Screening crystals of space group Pmmm that contain tin for a target mean nearest-neighbour distance

The task was to identify which of 13 crystals of space group Pmmm that contain tin has a mean nearest-neighbour distance of 2.742 Å within 0.006 Å. The mean nearest-neighbour distance was computed successively for individual candidates with HSE06 in the unnamed code.

The known values of the mean atomic mass for the candidates are given in the following table.

\begin{tabular}{lr}
\hline
candidate & mean atomic mass (u) \\
\hline
CoCuAgSn & 87.26 \\
CoCuAuSn & 109.54 \\
NiAuPd4Sn2 & 114.85 \\
Ni5Cu4Pd3Sn4 & 83.86 \\
CuPd2Sn & 98.77 \\
CoNiPd4Sn2 & 97.59 \\
Ni2CuSn & 74.91 \\
NiCuPdSn & 86.84 \\
Co2Cu2AgAuSn2 & 98.40 \\
NiAgPd4Sn2 & 103.71 \\
Cu2AuPd6Sn3 & 109.89 \\
NiCu2Pd3Sn2 & 92.81 \\
NiCuPd4Sn2 & 98.17 \\
\hline
\end{tabular}

Among crystals of space group Pmmm that contain tin, a higher mean atomic mass has mostly been found together with a larger mean nearest-neighbour distance in earlier results, and the selection of candidates was guided accordingly.

1. The calculation for Cu2AuPd6Sn3, taken first, gives 2.774 Å.
2. Since the result is too high, NiAgPd4Sn2, whose mean atomic mass is lower at 103.71 u, was calculated next, giving 2.776 Å.
3. Contrary to the rule of thumb, the result for NiAgPd4Sn2 moved away from the target, indicating that the mean atomic mass is not the only factor. Since the result is too high, NiCuPd4Sn2, whose mean atomic mass is lower at 98.17 u, was calculated next, giving 2.700 Å.
4. A straight line through the two most recent results meets the target at a mean atomic mass near 101.23 u. The nearest remaining candidate, CuPd2Sn with 98.77 u, gives 2.745 Å.

With the tolerance met, this crystal is identified as the one sought.